To find the biaxial strain in the (100) plane that brings the volume per atom of Fe2Co3Pt2 (I4/mmm) to 12.62 Å³ within 0.04 Å³, runs with PBE in VASP are made at several settings. Runs could be performed at -1.5, 0, +1.5 and +3 % and at no other settings.

The search begins at 0 %, which gives 12.74 Å³. Here the value was too high, and stretching a crystal usually gives it more volume. The next setting chosen on that basis was -1.5 %, giving 12.52 Å³. Between -1.5 % and 0 %, which are neighbours among the available settings, the target of 12.62 Å³ is crossed, yet both results miss the tolerance. Of these, -1.5 % comes closest at 12.52 Å³. Linear interpolation places the target near -0.8 %.